**A search over the pressure for a chosen mean nearest-neighbour distance of LaScO3 (P3m1)**

Using SevenNet-l3i5+D3(BJ) in SevenNet, we seek the pressure for which the mean nearest-neighbour distance of LaScO3 (P3m1) comes to 2.186 Å, allowing a tolerance of 0.001 Å. Only the settings 0, 2, 4 and 8 GPa were available for the calculations, and any answer must be drawn from them.

The search opens with a run at 0 GPa, which gives 2.190 Å. The value so far was too high. Because pressure usually brings the atoms closer together, the next run used 2 GPa, which gave 2.186 Å. This lies within the tolerance, so the search ends here.